Screening crystals that contain silicon for a chosen maximum atomic spin moment

Goal: find, among 10 crystals that contain silicon, one with a maximum atomic spin moment of 1.81 μB (±0.20 μB). Each candidate is calculated in turn with PBE+U in VASP. Each candidate's volume per atom, from earlier calculations:

| candidate | structure | volume per atom (Å³) |
|---|---|---|
| LiVSiO4 | Cmcm | 10.1 |
| Ni3SiO5 | P4/nmm | 10.5 |
| Co2Ag2Si2O7 | Ama2 | 13.3 |
| Eu2Cu5Si8 | P-3m1 | 17.1 |
| EuPd6Si6 | Ibam | 16.0 |
| EuRhSi | Pnma | 19.4 |
| Ba3Co2Si4O14 | C2 | 13.8 |
| Gd2PdIrSi2 | Pmc2_1 | 19.1 |
| K4MnSi2O7 | P-1 | 17.8 |
| Li5NiSi2O8 | C2 | 10.7 |

The choice uses a trend from earlier results for crystals that contain silicon: where the volume per atom is larger, the maximum atomic spin moment is mostly larger too.

1. First candidate EuRhSi, result 6.72 μB.
2. Since the value is too high, the next candidate is Ni3SiO5, whose volume per atom is smaller (10.5 Å³). Result: 1.79 μB.

That is the one, so no further candidates need to be checked.